Which of 15 crystals of four elements has a band gap of 0.907 eV, within 0.200 eV? The band gap is calculated with HSE06@PBE in GPAW, one candidate at a time. The crystal structures were relaxed beforehand with r2SCAN. Known mean atomic masses of the candidates:

```
candidate           mean atomic mass (u)
HfSnPb2O6 (Pmm2)                      81
Si6Ge3Sn3N16 (P1)                     35
Ga8GeSnO16 (P-1)                      39
Y2AlInO6 (R3)                         42
BaHfAl2O6 (P4/mmm)                    47
Li2WSnO6 (R3)                         41
MgCd2HgS4 (P3m1)                      72
Y2CdP2Br2 (R3m)                       73
Y3Al2BN6 (P3m1)                       35
Na3LiNb4O12 (C2)                      32
MgZn2Hg2S5 (Imm2)                     72
K2AgSbI6 (Fm-3m)                     107
Rb8SiGeO8 (P1)                        51
MgHfAl2O6 (P4/mmm)                    35
Zr2As3PS12 (Pm)                       46
```

For crystals of four elements, earlier results suggest that a higher mean atomic mass usually comes with a smaller band gap, so the choice follows that trend.

We start with Y3Al2BN6, which gives 2.846 eV. This is too high, so a crystal with a higher mean atomic mass is taken next: MgCd2HgS4, with 72 u. It gives 1.694 eV. The value is too high. Moving to a higher mean atomic mass, we calculate HfSnPb2O6, whose mean atomic mass is 81 u, and obtain 3.937 eV. Against the rule of thumb, HfSnPb2O6 lies further from the target than the previous candidate. Factors other than the mean atomic mass also play a part. The search continues. A candidate with a higher mean atomic mass should bring the value down. The next one is K2AgSbI6, whose mean atomic mass is 107 u, and it gives 0.896 eV. The search ends here after four runs: this crystal meets the target.